At which biaxial strain in the (001) plane does the mean nearest-neighbour distance of Ni3PdSi4 (Pm) reach 2.2864 Å, within 0.0006 Å? This is determined by calculations with LDA in VASP. No settings other than 0, +1, +2 and +3 % were considered in the calculations.

A first run is made at +2 %. It gives 2.2905 Å. The next run used +1 %, which gave 2.2863 Å. This setting was chosen on the side indicated by physics, since stretching a crystal usually moves its atoms apart and the preceding value was too high.

This value lies within the tolerance, so the search was concluded after two runs. From an interpolation between the runs, exactly 2.2864 Å is expected at about +1.02 %.